# A target density among crystals that contain tellurium

The task: find one of 9 crystals that contain tellurium whose density is 4.345 g/cm³, within 0.080 g/cm³. We calculate candidates one by one with PBEsol in VASP 6.6.1. For all candidates the mean atomic mass is known in advance. Here it is:

| candidate | structure | mean atomic mass (u) |
|---|---|---|
| MgSnTe2 | R-3m | 99.6 |
| GaIn3Te3Se | Cm | 109.5 |
| AuSbTe2O8 | P2 | 58.5 |
| Mg5TeSe4 | I4/m | 56.5 |
| BiSbTe | P3m1 | 152.8 |
| Zn3Te2Se | C2/m | 88.4 |
| CdPb3Te4 | P4/mmm | 155.6 |
| Ag2Bi2TeSCl4 | Amm2 | 93.5 |
| LiBiTe2 | R-3m | 117.8 |

Among crystals that contain tellurium, a higher mean atomic mass mostly goes with a higher density, as earlier results show. This guides our next pick.

First we calculate AuSbTe2O8. We get 6.510 g/cm³. Above the target. Next comes Mg5TeSe4, with a lower mean atomic mass of 56.5 u. It gives 4.396 g/cm³. So this crystal is the one we want. The search ends.